# Determination of the share of Co replaced by Pd at which FeCo (CsCl type) attains a specified lattice parameter a

The question considered is which share of Co replaced by Pd brings the lattice parameter a of FeCo (CsCl type) to 2.8731 Å, with a tolerance of 0.0030 Å. It is answered by PET-OMat-S calculations in UPET 0.3.1. The search is restricted to the computed settings, namely 0, 6.25, 12.5 and 25 %.

The run at 6.25 %, the first of the series, gives 2.8570 Å. The result lies below the target. To establish the direction, a second calculation is performed at 0 %, which yields 2.8420 Å. On a straight line through the last two results, the target lies at approximately 13.0 %. At 12.5 %, the closest available setting, the value is 2.8715 Å. With this result the target of 2.8731 Å is met within the tolerance, and the search ends.